We search 13 crystals that contain sulfur for a maximum atomic spin moment of 1.29 μB, within 0.20 μB, calculating one candidate at a time with PBE in CP2K. The table lists the mean nearest-neighbour distance of every candidate, taken from earlier calculations.

\begin{tabular}{lrr}
\hline
candidate & structure & mean nearest-neighbour distance (Å) \\
\hline
MnCdS2 & P3m1 & 2.4621 \\
KTiSO & Pmm2 & 2.2373 \\
TiS & zinc blende & 2.3674 \\
CrW2S6O3 & Cmmm & 2.0211 \\
FeCu2SnS4 & I-42m & 2.3309 \\
CrAgS2 & R3m & 2.4156 \\
Mn3RuS8 & R-3 & 2.2891 \\
CrCu2SnS4 & I-42m & 2.3253 \\
Mn2TeS & R3m & 2.5104 \\
Ti3Pb3S2O2 & C2 & 2.3088 \\
Rb2MnS2 & Ibam & 2.8318 \\
MnS2 & Pnnm & 2.2688 \\
HfVS4 & R-3m & 2.5599 \\
\hline
\end{tabular}

Earlier results for crystals that contain sulfur show that those with a larger mean nearest-neighbour distance mostly have a larger maximum atomic spin moment. This guides the choice among the candidates.

The calculation for CrAgS2, the first candidate, gives 3.21 μB. Too high. The next candidate should have a smaller mean nearest-neighbour distance, so we take KTiSO (2.2373 Å). Its result is 1.11 μB. This crystal is therefore the one sought, and the search ends after two runs.